What we want is the strain along [001] under uniaxial stress at which Mn2ZnFeC (P4/mmm) has a mean nearest-neighbour distance of 2.0858 Å, give or take 0.0009 Å. To find it, we run MACE-MPA-0 calculations in MACE 0.3.16. Here the choice is fixed in advance: a run is possible at -0.8, 0, +0.8 and +1.6 % and at no other setting.

At 0 %, the first calculation comes out at 2.0741 Å. We are too low at this point. The physics helps here: stretching a crystal usually moves its atoms apart. So we move to +1.6 %, and that gives 2.0857 Å. So we are within the tolerance of the target and can stop here.